**Biaxial strain in the (010) plane as a means of setting the in-plane stress of TiO2 (Pbcn)**

Calculations with vdW-DF-cx in SIESTA are used to locate the biaxial strain in the (010) plane at which the in-plane stress of TiO2 (Pbcn) reaches -10.59 GPa to within 1.00 GPa. Runs are limited to -3, -1.5, +1.5 and +3 %, and no intermediate settings are available.

A first calculation is made at +3 % and gives 10.79 GPa. So far the value is too high. It is known that more stretching needs more tensile stress. The search therefore moves to +1.5 %, which gives 5.46 GPa. A straight line through the last two runs reaches the target at about -3.0 %. The nearest available setting is -3 %, which gives -10.78 GPa. The target value is thus reached within the tolerance, and the search ends at this point.